Finding the biaxial strain in the (0001) plane at which the volume per atom of ZrTa3Nb4N8 (P3m1) is 10.749 Å³, within 0.020 Å³, took several PBE calculations in VASP, which I describe below. The settings open to us are -0.75, 0, +0.75 and +1.5 %, and no other values can be run.

My starting point was 0 %, and the result there was 10.880 Å³. Since the value was too high and stretching a crystal usually gives it more volume, the sensible next step was -0.75 %. It gave 10.759 Å³. Since this lies within the tolerance, the search was complete after two runs.